Finding the biaxial strain in the (001) plane that gives CaF2 (fluorite) a chosen density

For CaF2 (fluorite), the biaxial strain in the (001) plane is varied until the density reaches 3.21 g/cm³ within 0.01 g/cm³, with each run calculated by PET-OMat-S+D3(BJ) in UPET. At settings other than -2.4, -1.2, 0, +1.2 and +2.4 %, no runs could be done.

We start at 0 %, which gives 3.16 g/cm³.
Up to this point the value was too low. It is known that stretching a crystal usually lowers its density, so the search moved to -1.2 % and obtained 3.21 g/cm³.
This is within the tolerance, so the search ended after two runs.